# Finding the biaxial strain in the (100) plane that gives VCoO4 (Cmmm) a target in-plane stress

At which biaxial strain in the (100) plane does the in-plane stress of VCoO4 (Cmmm) come to 5.5 GPa, within 1.0 GPa? We answer this with r2SCAN calculations in VASP. Runs are available at -2, -1, +1 and +2 % and at no other setting.

A first calculation at -2 % gives -14.5 GPa. The value so far is too low. Since more stretching needs more tensile stress, the search moves to -1 %, which gives -6.9 GPa. The last two runs define a straight line that hits the target at about +0.6 %. We calculate at the nearest available setting, +1 %, which gives 6.1 GPa. The result lies within the tolerance, which ends the search after three runs.